## Finding the strain along a shortest lattice vector under uniaxial stress at which HfS2 (single layer) reaches a target minimum direct gap

Target: a minimum direct gap of 1.763 eV ± 0.010 eV for HfS2 (single layer). Runs with LDA in PySCF 2.15.1 vary the strain along a shortest lattice vector under uniaxial stress until the target is met. The geometries are those relaxed beforehand with PBEsol. Runs are possible only at 0, +1, +2 and +4 %.

A run at 0 % opens the search with 1.838 eV. The first run sits at an end of the available range, and its value is too high. This leaves settings on one side only. The next run uses +1 % and gives 1.758 eV. The result is close enough to the target of 1.763 eV. The search stops here. To reach 1.763 eV exactly, interpolation suggests a setting of about +0.94 %.